The aim here is to identify, among 11 crystals that contain yttrium, a crystal whose c-axis product of resistivity and mean free path equals 26.309 ×10⁻¹⁶ Ω m² within 0.600 ×10⁻¹⁶ Ω m². Candidates are calculated one after another with r2SCAN in the unnamed code.

The table below lists the Fermi velocity of each candidate, taken from earlier calculations.

```
candidate  structure  mean Fermi velocity (×10⁵ m/s)
YSi2          P6/mmm                           7.261
YSi2            R-3m                           5.773
YHfN2           R-3m                           9.099
YB2           P6/mmm                           6.475
Y2Si            R-3m                           2.749
YZrN2           R-3m                           8.392
YGa2          P6/mmm                           6.856
YB2           I4/mmm                           5.354
Y2B             R-3m                           1.800
YSi2          I4/mmm                           8.415
YAu2          I4/mmm                           6.879
```

Earlier results for crystals that contain yttrium show that those with a higher Fermi velocity mostly have a smaller c-axis product of resistivity and mean free path, and this guides the choice of candidates. YSi2 (I4/mmm) is calculated first and gives 12.757 ×10⁻¹⁶ Ω m². Since the value falls short of the target, the next candidate should have a lower Fermi velocity. The choice falls on Y2Si (2.749 ×10⁵ m/s), which gives 26.525 ×10⁻¹⁶ Ω m². With this value, the crystal meets the target of 26.309 ×10⁻¹⁶ Ω m² and the search is complete after two runs.